The question here is at which biaxial strain in the (010) plane the strain normal to the plane of FeCo2NiB2 (Cm) reaches 1.099 %, within 0.200 %. We answer it with PET-OMat-S calculations in UPET 0.3.1. The calculations are restricted to the following settings: -2, -1, +1 and +2 %.

Starting at +1 %, we obtain -0.941 %. With the value too low, the choice of the next setting follows from the fact that a crystal that is stretched in a plane usually gets thinner across it. Accordingly, -2 % is tried next, and it yields 2.081 %. Based on a linear estimate through the last two runs, the target should lie at about -1.0 %. At -1 %, the nearest available setting, the result is 0.985 %. This lies within the tolerance, which completes the search.